The question addressed is at which strain along [001] under uniaxial stress the minimum direct gap of B3AsO6 (C2) reaches 5.400 eV, within 0.010 eV. This is answered by r2SCAN calculations in VASP. Runs are possible at 0, +1, +2 and +3 % and at no other settings.

A first run was made at 0 %, giving 5.479 eV. The first run used an extreme setting and gave too high a value. The search can therefore proceed in one direction only, and +2 % is selected next. The result is 5.294 eV.

A straight line through the last two runs reaches the target at about +0.9 %. The nearest available setting, +1 %, was run next and gave 5.393 eV. The result lies within the tolerance of the target, and no further runs are made. In total, three runs were required.

A summary of all runs is given below, arranged in the order of their execution.

\begin{tabular}{lr}
\hline
strain (\%) & minimum direct gap (eV) \\
\hline
0 & 5.479 \\
2 & 5.294 \\
1 & 5.393 \\
\hline
\end{tabular}